The task is to find the biaxial strain in the (001) plane at which ZrHfN2 (P4/mmm) has a mean nearest-neighbour distance of 2.240 Å, to within 0.001 Å. The calculations use PBEsol in VASP 6.6.1. The available settings are 0, +1, +2 and +3 %, and no others can be used for a run.

Our first calculation is at 0 %. It gives 2.260 Å. The first run used a setting at one end of the range, and its value came out too high. That leaves only settings on one side, so the next run uses +1 %, which gives 2.256 Å. The direction was right, the step too short. At +2 %, further on, the result is 2.248 Å. Fitting a straight line through the last two results gives about +3.0 %. The next run is at +3 %, as close as we can get, and it gives 2.240 Å. That is within the tolerance, and the search ends here.